### Search over biaxial strain in the (010) plane for a target volume per atom of OsB2 (Pmmn)

The question here is at which biaxial strain in the (010) plane the volume per atom of OsB2 (Pmmn) comes within 0.030 Å³ of 9.106 Å³. I answered it with PBEsol calculations in the unnamed plane-wave code. Calculations are possible at -1.2, 0, +1.2 and +2.4 % only, and at no other setting.

The first run, at 0 %, gives 9.052 Å³.

So far the value is too low. Since stretching a crystal usually gives it more volume, I moved to +2.4 %, which gives 9.346 Å³.

With the target between the values at 0 % and +2.4 %, I chose +1.2 % for the next run. It gives 9.197 Å³.

The target of 9.106 Å³ lies between the results for 0 % and +1.2 %, two neighbouring settings, but neither result is within the tolerance. The closer of the two is 0 %, with 9.052 Å³. A straight line between the two results reaches 9.106 Å³ at about +0.4 %.